The question is at what strain along [0001] under uniaxial stress the mean nearest-neighbour distance of AlGaIn2O6 (P-6m2) equals 1.9956 Å, give or take 0.0009 Å. Each run is a MACE-MPA-0 calculation in MACE. The choice is limited to 0, +1, +2 and +3 %. Settings in between can't be run.

The search begins at +1 %, with a result of 1.9888 Å. We are too low at the moment. Since stretching a crystal usually moves its atoms apart, +2 % is the sensible next step. It comes out at 1.9953 Å. This meets the target, and we stop.